**Locating the biaxial strain in the (100) plane at which La2ScAlO6 (C2/m) reaches a target volume per atom**

La2ScAlO6 (C2/m): the biaxial strain in the (100) plane is sought at which the volume per atom equals 12.47 Å³ within 0.03 Å³. Runs use MACE-MPA-0 in MACE. The available settings are limited to -1.5, 0, +1.5 and +3 %.

At +3 % the result is 12.72 Å³.

Current result: too high. Because stretching a crystal usually gives it more volume, the search moves to 0 %. Result: 12.26 Å³.

A straight line through the last two runs reaches the target at about +1.4 %. The nearest available setting, +1.5 %, gives 12.48 Å³.

The result lies within tolerance. Total: three runs.